# Results of the Young's modulus search over crystals of space group P-4m2

To find which of 8 crystals of space group P-4m2 reaches a Young's modulus of 142.6 GPa (within 3.0 GPa), I calculated candidates one after the other using PBEsol in SIESTA.

I have listed the volume per atom for every candidate below, as known from earlier calculations.

| candidate | volume per atom (Å³) |
|---|---|
| In2AsP | 27.235 |
| Li2Mg2BiAs | 22.790 |
| InAlSb2 | 32.196 |
| Si3Sn | 23.493 |
| InBP2 | 17.797 |
| In2AsN | 21.631 |
| YGaN2 | 14.641 |
| Si11Sn | 21.316 |

The guide here was a trend from earlier results for crystals of space group P-4m2, in which a larger volume per atom mostly comes with a lower Young's modulus. I started with InAlSb2, which gave 63.9 GPa. To bring the value up, I chose InBP2, with a smaller volume per atom of 17.797 Å³, and it gave 142.6 GPa. That matches the target of 142.6 GPa, so the search among the crystals ended here after two runs.